The task is to find which of 10 crystals of space group R3m has an effective hole mass of 0.39 mₑ, to within 0.02 mₑ. Calculations with LAK in VASP give the effective hole mass of one candidate at a time. The structures we use had previously been relaxed with a different method, PBEsol.

Earlier calculations give the minimum direct gap of each candidate, as the table below lists.

```
candidate,minimum direct gap (eV)
InAlN2,1.58
Mg5SeS4,3.81
B2PN,1.77
AlB3P2N2,1.40
AlIn4P5,2.00
Ca3BiPO8,2.15
Si7Ge2Sn,1.00
Ga3InP4,1.92
MgZn3Cd3Se7,1.80
In7AsP6,1.30
```

The choice follows a trend from earlier results for crystals of space group R3m: those with a larger minimum direct gap mostly have a larger effective hole mass.

For the first candidate, InAlN2, the calculation gives 0.50 mₑ.

The value lies above the target, and AlB3P2N2, with a smaller minimum direct gap of 1.40 eV, comes next. The calculation yields 0.38 mₑ.

This meets the target of 0.39 mₑ, so this crystal is the one sought.